**Which of the crystals that contain sulfur comes closest to the target density**

Using HSE06 in the unnamed plane-wave code, we searched among 15 crystals that contain sulfur for one whose density is 1.75 g/cm³, allowing a deviation of 0.20 g/cm³, and calculated the candidates one by one. For each candidate we already had the mean atomic mass, as shown in the following table.

| candidate | structure | mean atomic mass (u) |
|---|---|---|
| SiS2 | I-42d | 30.74 |
| CdHgS2 | P-4m2 | 94.28 |
| SnS | zinc blende | 75.38 |
| PbS | NiAs type | 119.63 |
| MoS2 | P6_3/mmc | 53.36 |
| WS2 | R3m | 82.65 |
| MgS | zinc blende | 28.18 |
| Na2S | antifluorite | 26.01 |
| PbS | rock salt | 119.63 |
| ZrS2 | CdI2 type | 51.78 |
| Sn2TeS | P4/mmm | 99.27 |
| SnS2 | CdI2 type | 60.94 |
| SiS2 | R-3m | 30.74 |
| K2S | antifluorite | 36.75 |
| GeS2 | P4_2/nmc | 45.58 |

Since earlier work on crystals that contain sulfur found that a higher mean atomic mass usually accompanies a higher density, the candidates were chosen with this in mind.

We began with ZrS2 and obtained a density of 3.77 g/cm³. That was higher than wanted, so the search continued with Na2S, which has a lower mean atomic mass at 26.01 u. Its result was 1.88 g/cm³. This is the crystal that was sought, so the search ended here after two runs.